A target volume per atom among crystals of space group R3m that contain sulfur

This exercise looks for a volume per atom of 26.87 Å³, within 0.30 Å³, among 12 crystals of space group R3m that contain sulfur. Candidates are run one after the other with r2SCAN in VASP. For guidance we use the mean atomic mass, which is known for all candidates:

```
candidate,mean atomic mass (u)
Zn5Se2S3,58.1
Cd5Se2S3,81.6
Cd5Te4S,110.5
GeSnTeS,87.8
Sn4SeSO6,56.8
ScInS2,56.0
ZnHgS2,82.5
Hg5Se2S3,125.7
ScCdPS,55.1
MoTeS,85.2
Hg2SeS,128.1
ZnIn4P4S,68.1
```

Within crystals of space group R3m that contain sulfur, earlier results show that the volume per atom is mostly larger when the mean atomic mass is higher. Candidates are chosen with this in mind.

Starting with ZnIn4P4S, we get 24.68 Å³. The value is too low. Cd5Se2S3, with a higher mean atomic mass of 81.6 u, comes next and gives 26.79 Å³. With this result the target of 26.87 Å³ is met, and the search among the crystals is complete.